Among 12 films with (110) faces, one with a surface energy of 1.471 J/m² (tolerance 0.070 J/m²) is sought. Candidates are calculated one by one using PET-MAD-S 1.6+D3(BJ) in UPET.

The candidates and their mean nearest-neighbour distances, as obtained in earlier calculations, are listed here.

```
candidate,crystal structure,film,mean nearest-neighbour distance (Å)
CdS(110),zinc blende,8.4 Å,2.475
SrB6(110),Pm-3m,14.8 Å,1.867
InN(110),zinc blende,3.5 Å,2.042
YScInN3(110),I4mm,9.5 Å,2.245
NbNO(110),I4_1md,4.2 Å,1.875
LiI(110),rock salt,8.4 Å,2.773
Ga2AsP(110),Pmc2_1,3.4 Å,2.319
MgTa2O6(110),Pmn2_1,8.9 Å,1.866
CsKF2(110),P4/mmm,5.7 Å,2.687
AlAgTe2(110),I-42d,11.0 Å,2.624
Sc2InN3(110),I4/mmm,6.7 Å,2.216
LaSO(110),Cmce,5.4 Å,2.145
```

Among films with (110) faces, a larger mean nearest-neighbour distance has mostly gone with a lower surface energy in earlier results, and the search uses this to choose the next candidate.

Starting with CsKF2(110), the calculated surface energy is 0.189 J/m². The value falls short of the target. Next is YScInN3(110), which has a smaller mean nearest-neighbour distance (2.245 Å). Result: 1.304 J/m². A straight line through the two latest points meets the target near a mean nearest-neighbour distance of 2.179 Å, so LaSO(110) (2.145 Å) is chosen. Result: 1.146 J/m². Contrary to the guiding rule, LaSO(110) is further from the target. Other factors besides mean nearest-neighbour distance are involved, and the search goes on. Since the result is below target, InN(110) is chosen for its smaller mean nearest-neighbour distance of 2.042 Å. It gives 1.432 J/m². InN(110) meets the target with 1.432 J/m², after four runs.